Among 9 crystals that contain cadmium, which one has a band gap of 3.56 eV, within 0.10 eV? Calculations with rSCAN in Quantum ESPRESSO check one candidate at a time. Before these calculations, the structures were relaxed with PBEsol.

Each candidate's mean atomic mass is known in advance. It is given below.

\begin{tabular}{lrr}
\hline
candidate & structure & mean atomic mass (u) \\
\hline
Mg4CdS5 & I-4m2 & 37.0 \\
Zn4CdS5 & I-4m2 & 53.4 \\
CdO & rock salt & 64.2 \\
CdCuO2 & P3m1 & 52.0 \\
MgZn2CdS4 & Pm & 49.5 \\
ZnCdO2 & P3m1 & 52.4 \\
CdSO4 & Cmcm & 34.7 \\
Cd3Cu2P10 & R3m & 51.6 \\
ZnCdF4 & Cmmm & 42.3 \\
\hline
\end{tabular}

Earlier results for crystals that contain cadmium show that a higher mean atomic mass mostly goes with a smaller band gap. We use this to choose.

Start with Cd3Cu2P10. The result is 1.15 eV.

This is too low, so we need a lower mean atomic mass. Mg4CdS5 has 37.0 u. Its result is 3.16 eV.

Too low. Next is CdSO4, whose mean atomic mass is lower (34.7 u). The result is 3.52 eV.

This crystal fits. The search stops here.